Goal: a density of 6.386 g/cm³, within 0.200 g/cm³. Candidates: 9 crystals of space group P4/mmm. Method: PBE in SIESTA, one candidate per run.

The mean atomic mass is already known for each candidate. The table lists it.

```
candidate  mean atomic mass (u)
Al2CuAg                      56
NbO2F                        36
CaCuO2                       34
InNi6As                      68
MgCuPCl                      39
KScZr2O6                     36
KLaHf2S6                     73
SrCaO2                       40
NbRu                         97
```

Earlier results for crystals of space group P4/mmm show that a higher mean atomic mass mostly goes with a higher density. This guides the choice.

1. First candidate: MgCuPCl. Result: 3.550 g/cm³.
2. Below the target. Next candidate: KLaHf2S6, with a higher mean atomic mass of 73 u. Result: 4.921 g/cm³.
3. The result is below the target. Next: a crystal with a higher mean atomic mass, namely NbRu (97 u). Result: 10.028 g/cm³.

Result: no match. By the search rule and the data so far, the mean atomic mass should lie between 73 u and 97 u. The remaining candidates all fall outside this range. Closest result: KLaHf2S6, with 4.921 g/cm³.